# ZnS (zinc blende): finding the thickness of a film with (110) faces that gives the wanted electron affinity

The task: find the thickness of a film with (110) faces at which ZnS (zinc blende) has an electron affinity of 3.055 eV, within 0.020 eV. We use HSE06 in VASP 6.6.1 for each run. The structures used here come from an earlier relaxation with PBEsol. Only a fixed set of settings can be run: 3.8, 7.6, 11.4 and 15.2 Å.

At 3.8 Å, the first run gives 2.771 eV. Since the first setting was at the end of the list and gave a value that is too low, the remaining settings all lie on one side. We take 7.6 Å. The result is 3.045 eV. That falls within the tolerance. We are done after two runs.